Which pressure gives BaIBr (half-Heusler) a maximum zone-centre phonon frequency without LO shift of 120.9 cm⁻¹? A deviation of up to 2.0 cm⁻¹ is accepted. The maximum zone-centre phonon frequency without LO shift is calculated with PBEsol in CP2K 2026.2. The available settings are 0, 2, 4 and 8 GPa. No others can be computed.

Start at 0 GPa. This gives 94.2 cm⁻¹. The value from the first run is too low. That run used an extreme setting, so every remaining setting lies on one side. We try 2 GPa next and get 108.0 cm⁻¹. The linear estimate from the last two runs is about 3.9 GPa. We take 4 GPa, the nearest available, and obtain 119.5 cm⁻¹. Close enough to the target of 120.9 cm⁻¹. The search ends after three runs.

All runs described above appear below, in order.

| pressure (GPa) | max. phonon at Γ, no LO shift (cm⁻¹) |
|---|---|
| 0 | 94.2 |
| 2 | 108.0 |
| 4 | 119.5 |